This section locates the strain along [11-20] under uniaxial stress at which the calculated volume per atom of Sc2CuSeS3 (P-6m2) equals 20.98 Å³, within 0.01 Å³. All runs use PBE+D3(BJ) in VASP. Only the settings -1.5, -0.75, 0, +0.75 and +1.5 % are admissible for the calculations.

The first run, at −0.75 %, gives 20.84 Å³.

The value obtained so far is too low. It is known that stretching a crystal usually gives it more volume, so the search moves to 0 % and obtains 20.89 Å³.

The last two results, joined by a straight line, meet the target at roughly +1.35 %. At +1.5 %, the nearest setting, the calculation yields 20.98 Å³.

The search is complete after three runs, since this value matches the target within the tolerance.